Finding the biaxial strain in the (001) plane at which WMoSi3Ge (P4mm) reaches a target volume per atom

In this protocol the biaxial strain in the (001) plane is varied until the volume per atom of WMoSi3Ge (P4mm), calculated with PBE in GPAW 26.7.0, matches 14.344 Å³ within 0.040 Å³. The setup permits computations at 0, +1.2, +2.4 and +3.6 %, and no further settings are included in the series.

We begin at 0 %, where the calculation yields 14.086 Å³.
As the current result is too low and stretching a crystal usually gives it more volume, the search continues on the side this indicates, with +1.2 %. That run gives 14.360 Å³.
That is close enough to the target, so the search stops at this point, having taken two runs.
Interpolation between the results places the exact value of 14.344 Å³ at about +1.13 %.